At which strain along [001] under uniaxial stress does the transverse strain of AlGa3O6 (Cm) reach 0.241 %, within 0.050 %? We answer this with PBE calculations in VASP. The choice is limited to -1.5, -0.75, +0.75 and +1.5 %. A run at a setting in between is not possible.

At -1.5 %, the first run gives 0.455 %. The last run gives a value that is too high. The next setting follows from the fact that a crystal that is stretched in one direction usually shrinks across it. It is +0.75 %, and it gives -0.233 %. The linear estimate from the last two runs is about -0.80 %. The closest setting we can use is -0.75 %. There the result is 0.228 %. This meets the target. The search is over after three runs.